Finding the biaxial strain in the (001) plane that gives CaLi2GeO4 (I-42m) a chosen mean nearest-neighbour distance

The question here is which biaxial strain in the (001) plane brings the mean nearest-neighbour distance of CaLi2GeO4 (I-42m) to 1.904 Å, with a tolerance of 0.002 Å. The runs were done with PBEsol in Quantum ESPRESSO. Only the settings 0, +1.5, +3 and +4.5 % are available for runs.

We start at 0 % and obtain 1.892 Å.

The current result is too low. We know that stretching a crystal usually moves its atoms apart, so we move to +1.5 %, and the value there is 1.904 Å.

This result is close enough to 1.904 Å, so we stop here.